Control of the lattice parameter a of Sn (diamond) through the pressure

This section finds the pressure that gives Sn (diamond) a lattice parameter a of 6.6090 Å, within 0.0050 Å. All runs used PBE as implemented in GPAW 26.7.0. Only 0, 0.5, 1 and 2 GPa are available as settings for the runs.

A first calculation at 0 GPa yields 6.6356 Å. It is known that pressure usually shortens the lattice parameters. The result so far was too high, so the next setting was 1 GPa. This gave 6.5784 Å. From a straight line through the last two results, the target lies at about 0.47 GPa. At 0.5 GPa, the closest setting, the value is 6.6061 Å. The result is close enough to 6.6090 Å, so no further runs were needed.